We are looking for a crystal among 9 crystals of three elements with a formation energy of -2.46 eV/atom, give or take 0.09 eV/atom. Each candidate is calculated in turn with PBE in Quantum ESPRESSO. The table below lists the mean nearest-neighbour distance for each candidate, as found in earlier calculations.

```
candidate  structure  mean nearest-neighbour distance (Å)
TiPtSi2       P4/mmm                                 2.68
TiPdSi2       Pmc2_1                                 2.48
Hf2PC          P-3m1                                 2.42
TaNb2Ru3      P4/mmm                                 2.72
ScAl3N4           Cc                                 1.92
Sr4SeO3        Pm-3m                                 2.79
TaWMo           Fmm2                                 2.74
MgV2O6          C2/m                                 1.75
TiV3O8          Cmmm                                 1.92
```

The choice is guided by a trend seen in earlier results for crystals of three elements: the ones with a larger mean nearest-neighbour distance mostly have a higher formation energy.

First up is TaNb2Ru3, with a formation energy of -0.24 eV/atom.

That is too high. The next candidate, MgV2O6, has a smaller mean nearest-neighbour distance (1.75 Å) and gives -2.47 eV/atom.

The result falls inside the tolerance, so this crystal is the one we were after.